## Search among crystals that contain silicon for a given density

This search looks for a density of 6.389 g/cm³, within 0.300 g/cm³, among 16 crystals that contain silicon. Each candidate is calculated in turn, using MACE-MPA-0 in MACE 0.3.16.

Candidates and their known mean atomic mass:

| candidate | structure | mean atomic mass (u) |
|---|---|---|
| CoPdIr2Si8 | Cmmm | 64.54 |
| VPt2Si3 | Pmc2_1 | 87.56 |
| GdRu3Si2 | P6/mmm | 86.11 |
| ScNbSi2O8 | I-4m2 | 26.84 |
| Nb3NiSi4 | Pm | 56.22 |
| LuInSi2O7 | C2 | 41.63 |
| VCo6Si6 | P6/mmm | 44.08 |
| TiSiGe2O8 | Cmmm | 29.10 |
| BaTiIr6Si4 | P6/mmm | 120.90 |
| ZrSiSnC | P3m1 | 62.51 |
| Ni4SiGe3 | Pm | 60.09 |
| Zr2HfSiO8 | Pmmm | 43.08 |
| LaNbSiGeO8 | I-4m2 | 38.38 |
| Hf2SiC | R-3m | 99.27 |
| Sc2SiSnO7 | Cm | 31.70 |
| Ni4Ir4Si5Ge3 | Pm | 85.12 |

Among crystals that contain silicon, a higher mean atomic mass mostly goes with a higher density. Earlier results show this, and the search uses it.

The search begins with VPt2Si3, which gives 10.047 g/cm³. Above the target, so we move to a lower mean atomic mass. VCo6Si6 has 44.08 u and gives 6.310 g/cm³. This crystal is the match. The search took two runs.